This brief looks among 12 crystals of space group F-43m that contain nitrogen for one with an elastic constant C11 of 583 GPa, with a tolerance of 4 GPa. Runs use PBEsol in VASP 6.6.1, one candidate at a time.

The table below lists the volume per atom of every candidate, taken from earlier calculations.

```
candidate  volume per atom (Å³)
TiSi5N8                   8.747
Hf5SiN8                  12.168
ZrSi5N8                   9.200
TiSi4GeN8                 8.987
HfSi4GeN8                 9.380
Si5SnN8                   9.084
HfSi5N8                   9.146
Zr5SiN8                  12.533
Si5CN8                    7.746
Hf5GeN8                  12.468
GeSn5N8                  12.659
Si4GePbN8                 9.581
```

I rely on a trend from earlier results for crystals of space group F-43m that contain nitrogen: those whose volume per atom is larger mostly have an elastic constant C11 that is lower.

First, GeSn5N8: 284 GPa. The result is below the target. Next is Si5CN8, whose volume per atom is smaller at 7.746 Å³. It gives 585 GPa. The result is close enough to 583 GPa. I take this crystal as the answer.